This search addresses the pressure at which TiTaNb2Cu4 (P4mm) attains a mean nearest-neighbour distance of 2.5585 Å (tolerance 0.0080 Å), using GPAW at the r2SCAN level. Calculations were restricted to 0, 4, 8 and 16 GPa.

The first run, at 0 GPa, gives 2.6245 Å. Because pressure usually brings the atoms closer together and the current value was too high, 8 GPa was chosen for the next run, giving 2.5843 Å. The target is estimated at roughly 13.1 GPa by a straight line through the last two points. The calculation is performed at the nearest available setting, 16 GPa, giving 2.5446 Å. No setting meets the tolerance. The neighbouring settings 8 GPa and 16 GPa give results either side of the target of 2.5585 Å, but neither lies close enough. The nearer is 16 GPa, with 2.5446 Å, and a straight line between the two results reaches 2.5585 Å at about 13.2 GPa.